## Finding the thickness of a film with (110) faces that gives Li4HN (I4_1/a) a chosen band gap

Which thickness of a film with (110) faces gives Li4HN (I4_1/a) a band gap of 1.934 eV, within 0.040 eV? We find out by calculation with r2SCAN in the unnamed plane-wave code. Only the settings 3.4, 5.1, 6.8 and 8.5 Å are open to us.

First run: at 3.4 Å, the result is 1.494 eV.

The first run used an extreme setting. Its value is too low. Only settings on one side remain. The next run uses 5.1 Å. It gives 1.938 eV. The result is close enough to 1.934 eV. The search is complete after two runs.